## Which share of P replaced by As gives MgGeP2 (I-42d) the refractive index we want?

Using r2SCAN in the unnamed plane-wave code, I look for the share of P replaced by As at which the refractive index of MgGeP2 (I-42d) equals 3.094, within 0.010. Runs are available at 0, 25, 50 and 75 % and at no other setting.

Starting at 25 %, I obtain 2.960.

The result falls short of the target, and a single run gives no direction. I therefore try 75 %, which yields 3.095. That is close enough to 3.094, and the search ends.